The task is to find the biaxial strain in the (001) plane at which Ni3Si2Ge (P2_1/m) has a volume per atom of 11.95 Å³, to within 0.02 Å³. I use PBEsol in VASP for the runs. Calculations can be run at -1, 0, +1 and +2 %, but not at values in between or beyond these.

The first run, at 0 %, gives 11.84 Å³.

At this point the result was too low. It is known that stretching a crystal usually gives it more volume, so the next run used +1 % and gave 11.95 Å³.

This result is close enough to the target of 11.95 Å³, and I end the search after two runs.